Calculations with PBEsol in VASP 6.6.1 tell us at which strain along [001] under uniaxial stress the density of Co3PdB2 (Fmm2) equals 9.107 g/cm³ within 0.006 g/cm³. The available runs use -3, -1.5, 0, +1.5 and +3 %, and nothing lies in between.

We start at +1.5 % and obtain 9.144 g/cm³. At this point the value is too high. The next run uses +3 %, because stretching a crystal usually lowers its density, and it gives 9.110 g/cm³. This meets the target of 9.107 g/cm³ within the tolerance, after two runs in total.